Among 13 films with (100) faces, we searched for one with an ionisation energy of 6.646 eV to within 0.100 eV. Each candidate was calculated in turn with LDA as implemented in CP2K 2026.2. All structures were first relaxed with PBE, a method other than the one used here. Earlier calculations provide the band gap for every candidate. These values are given in the following table.

\begin{tabular}{lrrr}
\hline
candidate & crystal structure & film & band gap (eV) \\
\hline
GaInSbAs(100) & Pmm2 & 15.3 Å & 0.206 \\
TiGeO4(100) & Cmmm & 6.5 Å & 2.271 \\
In5Sb3As2(100) & I-4m2 & 6.9 Å & 0.215 \\
YZnAsO(100) & P4/nmm & 4.0 Å & 0.941 \\
GaInTeSe(100) & C2 & 12.7 Å & 0.747 \\
GaInAsP(100) & Pmn2\_1 & 8.3 Å & 1.138 \\
Ga2In3As4P(100) & Imm2 & 6.3 Å & 0.328 \\
Al2Ga3P5(100) & I-4m2 & 7.8 Å & 1.237 \\
MgZnF4(100) & P-42\_1m & 9.5 Å & 4.302 \\
In5AsP4(100) & I-4m2 & 4.2 Å & 1.618 \\
Al2GaIn2Sb5(100) & Imm2 & 9.1 Å & 0.814 \\
ZrSO(100) & P4/nmm & 3.6 Å & 1.935 \\
YCrO3(100) & Pnma & 11.2 Å & 0.370 \\
\hline
\end{tabular}

Earlier results for films with (100) faces show that those with a larger band gap mostly have a higher ionisation energy. This trend guides the choice of candidates.

1. For the first candidate, Al2Ga3P5(100), the ionisation energy came out as 5.647 eV.
2. The value was too low. The next candidate, ZrSO(100), has a larger band gap of 1.935 eV, and it gave 6.707 eV.

It is therefore the crystal that was looked for. The search required two runs.